We searched for the biaxial strain in the (0001) plane that brought the mean nearest-neighbour distance of Al2O3 (R3m) to 1.850 Å, within 0.002 Å, using PBE calculations in Quantum ESPRESSO. Calculations were possible only at -3, -2, -1 and 0 %, so the search was restricted to these settings.

We started at 0 %, which gave 1.886 Å. The result was too high, and it is known that stretching a crystal usually moves its atoms apart. The search therefore moved to -2 %, which gave 1.864 Å. A straight line through the last two runs reached the target at about -3.3 %. The nearest available setting was -3 %, which gave 1.851 Å. That result was close enough to 1.850 Å, so the search stopped after three runs.

Below, the runs are listed in the order they were made.

<table>
<tr><th>strain (%)</th><th>mean nearest-neighbour distance (Å)</th></tr>
<tr><td>0</td><td>1.886</td></tr>
<tr><td>-2</td><td>1.864</td></tr>
<tr><td>-3</td><td>1.851</td></tr>
</table>